### Finding the strain along [001] under uniaxial stress that gives HfNiSi (half-Heusler) a chosen volume per atom

My aim was to find the strain along [001] under uniaxial stress for which the volume per atom of HfNiSi (half-Heusler) comes to 16.124 Å³ with an accuracy of 0.009 Å³. I did this with PET-OMat-S in UPET. I could only run the calculations at 0, +0.75, +1.5 and +2.25 %.

I started at 0 % and got 16.001 Å³. The value so far was too low. Since stretching a crystal usually gives it more volume, I moved to +1.5 %, which gave 16.125 Å³. Because this result is within the tolerance of the target, I did not need any further runs. From an interpolation between the runs, 16.124 Å³ itself would be reached at about +1.488 %.